**Tuning the minimum direct gap of Al4Se3S (P3m1) through the biaxial strain in the (0001) plane**

The question here is which biaxial strain in the (0001) plane brings the minimum direct gap of Al4Se3S (P3m1) to 3.02 eV within 0.04 eV. It is answered with PBE0@PBE calculations in GPAW. The crystal structures had been relaxed with PBE+D3(BJ) before these calculations. The choice is limited to -1.5, 0, +1.5 and +3 %, because runs were possible only at these settings.

The first run, at +1.5 %, gives 3.38 eV.

The value is too high. Since a single run does not show the direction, a second run follows at 0 %, giving 3.76 eV.

From a straight line through the last two runs, the target should be reached near +2.9 %. The run at +3 %, the nearest available setting, gives 3.01 eV.

The run at +3 % gives 3.01 eV, which meets the target of 3.02 eV. In total, three runs were needed.